Search over share of Ge replaced by Pb for FeGe (P6/mmm). Goal: volume per atom 17.34 Å³ ± 0.30 Å³. Each run uses PBEsol in VASP. Runs are available only at 0, 33.3, 66.7 and 100 %.

Starting at 33.3 %, the calculation gives 14.98 Å³. The result falls short of the target, but one point does not fix the direction. Second run at 66.7 %: 17.32 Å³. The result lies within tolerance. Total: two runs.